Searching crystals of space group Pm-3 for a target density of states near the Fermi level

We look for a crystal among 11 crystals of space group Pm-3 with a density of states near the Fermi level of 1.54 states/eV per atom. A result within 0.04 states/eV per atom counts. Each candidate is calculated on its own with PBEsol in SIESTA 5.4.2. The crystal structures were relaxed with r2SCAN before these calculations.

We already know the mean atomic mass for all candidates. The table shows these values.

| candidate | mean atomic mass (u) |
|---|---|
| Nb6AlGa | 82 |
| Nb6AlSn | 88 |
| Ta6InSn | 165 |
| Ti6InSn | 65 |
| Nb6BiSb | 111 |
| InW6Sn | 167 |
| V6InSn | 67 |
| Nb6AlIn | 87 |
| Nb6AlPb | 99 |
| Nb6InSn | 99 |
| Ti6AlNi | 47 |

For crystals of space group Pm-3, earlier results show that the mean atomic mass and the density of states near the Fermi level mostly move in opposite ways. So a higher mean atomic mass points to a lower density of states near the Fermi level. I chose candidates with this in mind.

1. For Nb6AlGa, the first candidate, we get 1.44 states/eV per atom.
2. This is too low. So we pick a crystal with a lower mean atomic mass: Ti6InSn, with 65 u. It gives 1.54 states/eV per atom.

That matches the target of 1.54 states/eV per atom within the tolerance. The search ends with this crystal.